Suppose we need a crystal with an electron affinity of 2.946 eV, within 0.090 eV, from a set of 13 films with (11-20) faces. Calculations with WC in GPAW are done for one candidate after another. The crystal structures had been relaxed beforehand with PBEsol.

Earlier calculations give the band gap for every candidate, as listed in the following table.

| candidate | crystal structure | film | band gap (eV) |
|---|---|---|---|
| KBrO3(11-20) | R3m | 5.9 Å | 4.505 |
| In2AsN(11-20) | R3m | 5.8 Å | 0.255 |
| BaPbH6(11-20) | R-3m | 3.6 Å | 0.940 |
| GaAlN2(11-20) | R3m | 9.4 Å | 2.111 |
| GaInSb2(11-20) | P3m1 | 4.5 Å | 1.321 |
| Hg2SeS(11-20) | P3m1 | 8.5 Å | 0.881 |
| ZnSe(11-20) | wurtzite | 4.0 Å | 3.021 |
| Ca2SF2(11-20) | – | 10 Å, Ca at the surface | 3.181 |
| InTlS2(11-20) | R-3m | 5.8 Å | 0.784 |
| AlP(11-20) | wurtzite | 7.7 Å | 1.811 |
| SrCd2Sb2(11-20) | – | 9 Å, Sb at the surface | 0.684 |
| Al2GaP3(11-20) | P3m1 | 7.7 Å | 1.258 |
| Ga4AsPN2(11-20) | – | 7 Å, P at the surface | 0.652 |

Since earlier results for films with (11-20) faces show that a larger band gap mostly goes with a smaller electron affinity, this trend serves as a guide in the search.

1. For GaAlN2(11-20), the first candidate, the result is 3.649 eV.
2. Since the result is too high, we move to ZnSe(11-20), whose band gap of 3.021 eV is larger. Its result is 2.978 eV.

It matches the target of 2.946 eV, and the search stops with this crystal.